Task: set the pressure so that the volume per atom of V2ZnO6 (C2/m) is 10.649 Å³, within 0.040 Å³. Method: PBEsol. Program: GPAW. The available settings are 0, 2, 4, 6 and 8 GPa. No other setting can be run.

At 0 GPa, the first run gives 10.920 Å³.

Result so far: too high. From physics, pressure lowers the volume per atom. The search therefore continues with 4 GPa, which gives 10.459 Å³.

A linear estimate from the last two runs gives about 2.4 GPa. The run is made at 2 GPa, the nearest setting. Result: 10.643 Å³.

At 2 GPa, the result is 10.643 Å³. The target is met after three runs.